# Ti (fcc): adjusting the biaxial strain in the (110) plane to reach a set volume per atom

Suppose we need Ti (fcc) with a volume per atom of 17.780 Å³, within 0.060 Å³. Which biaxial strain in the (110) plane achieves this? Calculations with GFN1-xTB in tblite 0.8.0 will tell. Calculations are available only at the following settings: -3, -1.5, 0, +1.5 and +3 %.

At 0 %, the first result is 18.304 Å³. Physics tells us that stretching a crystal usually gives it more volume. With the current value too high, the search moves to -1.5 %, which gives 18.014 Å³.

Fitting a straight line to the last two results puts the target at roughly -2.7 %. Running at -3 %, the nearest setting, gives 17.758 Å³. With this result inside the tolerance, the search ends after three runs.